Which of 8 crystals of the NiAs type has a net spin moment per atom of 0.74 μB, within 0.05 μB? Candidates are calculated one after another with LDA in FLEUR. All structures had been relaxed with PBE before the values were calculated.

From previous calculations, the density of states near the Fermi level is available for each candidate. These values are given below.

| candidate | DOS within 0.2 eV of the Fermi level (states/eV per atom) |
|---|---|
| MnAs | 0.82 |
| CoCu | 1.17 |
| MnBi | 0.57 |
| FeSe | 1.57 |
| CoIr | 1.47 |
| AlCo | 1.00 |
| TiCu | 1.90 |
| CrTe | 1.33 |

Among crystals of the NiAs type, a higher density of states near the Fermi level has mostly been found together with a smaller net spin moment per atom in earlier calculations, and the search is guided accordingly.

First, FeSe is calculated. Its net spin moment per atom is 0.00 μB. This is too low, so a crystal with a lower density of states near the Fermi level is taken next: CoCu, with 1.17 states/eV per atom. It gives 0.76 μB. The crystal sought is thus identified after two runs.